# GeSn5 (P3m1): strain along [0001] under uniaxial stress for a specified mean nearest-neighbour distance

This search finds the strain along [0001] under uniaxial stress for which GeSn5 (P3m1) reaches a mean nearest-neighbour distance of 2.7205 Å, with a tolerance of 0.0020 Å. Runs use PBEsol in VASP. Permitted settings for the runs are -4.5, -3, -1.5 and 0 %. Intermediate values are not available.

Starting at 0 % gives 2.7377 Å. Stretching a crystal usually moves its atoms apart. As the value is too high, -1.5 % is the next setting to try. It gives 2.7299 Å. The last two runs, joined by a straight line, meet the target at roughly -3.3 %. The next run is at -3 %: 2.7237 Å. The last step went the right way but not far enough. The next run, at -4.5 %, gives 2.7159 Å. Look at -4.5 % and -3 %. No other setting lies between them. The target of 2.7205 Å falls between their results. But both results miss the tolerance. So the search ends with -3 % as the closest, at 2.7237 Å. Drawing a straight line between the two results gives about -3.6 %.